Among 13 crystals that contain magnesium, we look for a band gap of 2.772 eV, within 0.100 eV. Calculations with PBE0@PBE in GPAW handle one candidate at a time. The geometries used here were relaxed in advance with PBEsol.

For every candidate, the mean atomic mass is already known:

| candidate | structure | mean atomic mass (u) |
|---|---|---|
| MgZn3O4 | Pm | 35.6 |
| Mg2Zn2Te3S | Cm | 74.3 |
| MgPbSeS | R3m | 85.6 |
| MgGeO3 | Cmcm | 29.0 |
| MgHf2CdO6 | R3 | 59.0 |
| MgCdTe2 | P3m1 | 98.0 |
| MgGa3InCdO8 | R3m | 42.0 |
| Mg2Zn3CdO6 | Pmmm | 37.8 |
| MgZnSe2 | R3m | 61.9 |
| Mg2ZnCdS4 | P3m1 | 44.3 |
| MgF2 | fluorite | 20.8 |
| MgGa2GeN4 | I-4 | 36.6 |
| Mg2SiGeN4 | Pc | 25.7 |

Earlier results for crystals that contain magnesium show a pattern. Those with a higher mean atomic mass mostly have a smaller band gap. That helps steer the search. First up is Mg2SiGeN4, with a result of 5.467 eV. This is above the target. A candidate with a higher mean atomic mass should help, and MgHf2CdO6 has one, at 59.0 u. Its result is 6.025 eV. The result for MgHf2CdO6 moved away from the target, against the rule of thumb. So the mean atomic mass is not all that counts. The search goes on. To bring the value down, we pick a crystal with a higher mean atomic mass, MgCdTe2 at 98.0 u. It gives 2.773 eV. This crystal matches 2.772 eV closely enough. The search is over.